Matching the mean nearest-neighbour distance of Al2SbP (R3m) to a target through the pressure

At which pressure does the mean nearest-neighbour distance of Al2SbP (R3m) reach 2.413 Å, within 0.004 Å? Calculations with r2SCAN in the unnamed plane-wave code answer this. Runs are available only at 0, 2, 4, 6 and 8 GPa.

A first calculation at 2 GPa yields 2.432 Å.

So far the result is too high, and pressure usually brings the atoms closer together. The search therefore moves to 4 GPa, with 2.414 Å. This lies close enough to the target of 2.413 Å, and the search is complete after two runs.